# Searching films with (100) faces that contain arsenic for a target ionisation energy

Here the task is to find, among 14 films with (100) faces that contain arsenic, a crystal with an ionisation energy of 4.700 eV, within 0.040 eV. The ionisation energy is calculated in VASP with PBEsol, candidate by candidate. The mean nearest-neighbour distance of every candidate is known from previous calculations and is collected in the following table.

```
candidate	crystal structure	film	mean nearest-neighbour distance (Å)
BaCdAsF(100)	P4/nmm	6.6 Å	2.59
GaIn2As3(100)	Imm2	6.3 Å	2.52
Al2Ga2AsP2Cl3(100)	–	10 Å, As at the surface	2.36
Ga5SbAs2P2(100)	I-4m2	8.0 Å	2.41
Ga3In2SbAs4(100)	I-4m2	4.2 Å	2.48
Ga5As2P3(100)	C2	17.5 Å	2.40
AlGa2AsP2(100)	I-4m2	7.8 Å	2.35
Al4GaAs5(100)	Imm2	8.0 Å	2.44
Ga2InAs2P(100)	I-4m2	8.1 Å	2.43
AlIn2As3(100)	I-4m2	6.3 Å	2.55
Ga3AsP2(100)	Cmc2_1	5.8 Å	2.34
Al5SbAs4(100)	I-4m2	4.1 Å	2.42
Al4InAs2P3(100)	Imm2	4.0 Å	2.34
Ga2In3SbAs4(100)	Imm2	6.4 Å	2.56
```

The choice of candidates rests on earlier results for films with (100) faces that contain arsenic: in these, a larger mean nearest-neighbour distance usually comes with a lower ionisation energy. The first candidate is AlIn2As3(100), whose ionisation energy comes out as 5.005 eV. This is too high, so a crystal with a larger mean nearest-neighbour distance comes next: BaCdAsF(100), with a mean nearest-neighbour distance of 2.59 Å. It gives 3.565 eV. The last two results, joined by a straight line, point to a mean nearest-neighbour distance of about 2.56 Å. The next candidate is Ga2In3SbAs4(100), whose mean nearest-neighbour distance of 2.56 Å comes closest, and it gives 4.744 eV. After three runs, the search closes without a crystal of the required kind. The rule applied throughout, together with the values obtained, points to a mean nearest-neighbour distance between 2.56 Å and 2.59 Å, yet no remaining candidate lies in that range. Of the computed crystals, Ga2In3SbAs4(100) comes nearest, with 4.744 eV.